## Finding the pressure that gives InTe (I4/mcm) the wanted mean nearest-neighbour distance

We look for the pressure that gives InTe (I4/mcm) a mean nearest-neighbour distance of 2.98 Å, within 0.01 Å. Each run is a PBE calculation in GPAW. You can run the calculation at 0, 2, 4 and 6 GPa, but at no other setting.

The search starts at 0 GPa, with a result of 3.04 Å. So far the result is too high. We use a known fact here: pressure usually brings the atoms closer together. This points to 2 GPa, which gives 3.01 Å.

A linear estimate from the last two runs gives about 4.0 GPa. The nearest setting available is 4 GPa. There we get 2.98 Å. This is within the tolerance, so the search ends.